# Which of the crystals that contain hafnium has the effective hole mass we want?

Which of 12 crystals that contain hafnium has an effective hole mass of 1.13 mₑ, within 0.05 mₑ? I calculate the effective hole mass with LDA in SIESTA 5.4.2, one candidate at a time. The crystal structures come from an earlier relaxation with r2SCAN.

The table below lists the band gap of each candidate, taken from earlier calculations.

| candidate | band gap (eV) |
|---|---|
| ZrHfSi2O8 (P2) | 3.1 |
| HfSi3PbO9 (P-6c2) | 3.6 |
| SrHfSi3O9 (P-6c2) | 4.7 |
| Hf4NiPt3Ge4 (R3m) | 0.8 |
| Y2Hf2O7 (C2/m) | 4.3 |
| Hf2TaIrO8 (Cmm2) | 0.5 |
| ZrHfTi2O8 (P2) | 2.7 |
| Zr2HfPb3S9 (P3m1) | 0.5 |
| HfO2 (Pbca) | 4.1 |
| Ba3HfSn2O9 (P-3m1) | 2.3 |
| Hf2InPt2Sb (I-42d) | 0.9 |
| HfS2 (Pca2_1) | 1.0 |

To pick candidates, I rely on what earlier results show for crystals that contain hafnium: those with a larger band gap mostly have a larger effective hole mass.

The first candidate is Y2Hf2O7, and its effective hole mass comes out as 1.62 mₑ. I need a lower value, so I go to a crystal with a smaller band gap. For ZrHfSi2O8, with 3.1 eV, I get 1.50 mₑ. The result is above the target. I therefore choose Ba3HfSn2O9, with a smaller band gap of 2.3 eV, and get 1.08 mₑ. It matches the target of 1.13 mₑ within the tolerance, so this is the crystal I was looking for.